Tuning the minimum direct gap of MoS3 (Pnma) by biaxial strain in the (001) plane

The question is at what biaxial strain in the (001) plane the minimum direct gap of MoS3 (Pnma) reaches 4.109 eV, to within 0.005 eV. It is answered by calculations with non-SCC DFTB+LJ in DFTB+ 25.1. These runs used structures relaxed previously with r2SCAN+rVV10. Only -1.2, 0, +1.2 and +2.4 % are on offer as run settings.

First run at 0 %: 4.033 eV.

That is too low, and one run does not show which way to go, so a second run is made at −1.2 %. It gives 3.920 eV.

A straight line through the last two runs reaches the target at about +0.8 %. The nearest setting available is +1.2 %, which gives 4.106 eV.

That is within the tolerance of the target, so the search stops here after three runs.